At which strain along [001] under uniaxial stress does the mean nearest-neighbour distance of TaNi3 (Pmmn) reach 2.5225 Å? A deviation of 0.0020 Å is allowed. The runs use PET-OMat-S in UPET 0.3.1. The settings at which a calculation may be performed are restricted to -3.6, -2.4, -1.2 and 0 %.

A first calculation at 0 % gives 2.5319 Å.

So far the result was too high. It is known that stretching a crystal usually moves its atoms apart. That pointed to -1.2 % as the next setting. The run gave 2.5219 Å.

The target is met within the tolerance. That ends the search after two runs.

The runs can be interpolated. They place the exact value of 2.5225 Å near -1.13 %.